Target: a bulk modulus of 37 GPa ± 5 GPa, among 10 crystals that contain aluminium. Each bulk modulus is calculated individually with PET-OMat-S in UPET.

The formation energy of each candidate is known from earlier calculations:

| candidate | structure | formation energy (eV/atom) |
|---|---|---|
| AlGa2SbAs2 | I-4m2 | −0.292 |
| TaAl10W | P312 | −0.163 |
| AlGa2In3Sb6 | P31m | −0.105 |
| Al3Ga3Bi2SbAs3 | Cm | −0.169 |
| Al2RhMo | P4/mmm | −0.484 |
| AlGa4Sb5 | I-4 | −0.141 |
| Sr4AlGa3Si4H4 | P3m1 | −0.422 |
| AlFe6AsN2 | I-42m | −0.180 |
| Sc5Al3N8 | C2/m | −1.619 |
| NbAlCoNi | P4mm | −0.397 |

In earlier results for crystals that contain aluminium, the bulk modulus is mostly lower where the formation energy is higher. The search relies on this within these crystals.

Starting with AlGa2SbAs2, we obtain a bulk modulus of 56 GPa. The result is above the target. We move to a higher formation energy and try TaAl10W (−0.163 eV/atom), which gives 112 GPa. For TaAl10W, the result moved the wrong way. The formation energy is evidently not the only factor. Since the value is too high, we choose AlGa2In3Sb6, whose formation energy is higher at −0.105 eV/atom. The result is 40 GPa. With this result, the sought crystal is found and the search is complete.